The target was a band gap of 1.09 eV, within 0.03 eV, for MgSn5O6 (P4mm), to be reached by choosing the biaxial strain in the (001) plane. The calculations were done with HSE06@PBE in GPAW. Before these calculations, all structures were relaxed with r2SCAN+D3(BJ). The settings open to the runs were limited to 0, +0.75, +1.5 and +2.25 %.

At 0 %, the first result was 0.92 eV. The value from the first run, made at the edge of the available settings, was too low. This left settings on one side only. +1.5 % came next and gave 1.17 eV.

The straight line through the two latest points met the target at about +1.02 %. At +0.75 %, the nearest available setting, the result was 1.04 eV. No setting met the target. The target of 1.09 eV lay between the results for the neighbouring settings +0.75 % and +1.5 %, but neither result was within the tolerance. The closest was +0.75 %, with 1.04 eV. A straight line between the two results reaches the target at about +1.04 %.